**Biaxial strain in the (001) plane needed for a chosen band gap in InP (zinc blende)**

Which biaxial strain in the (001) plane brings the band gap of InP (zinc blende) to 1.360 eV? We accept results within 0.005 eV. Each run is done with GPAW 26.7.0 at the HSE06@PBE level. The geometries come from an earlier relaxation with PBEsol. The list of possible settings is fixed: -1.5, -0.75, 0, +0.75 and +1.5 %. Runs at other settings are not possible.

At -0.75 %, the first calculation gives 1.346 eV. The result lies below the target. A second run at -1.5 % should show the direction. It gives 1.358 eV. This matches 1.360 eV within the tolerance. No further runs are needed.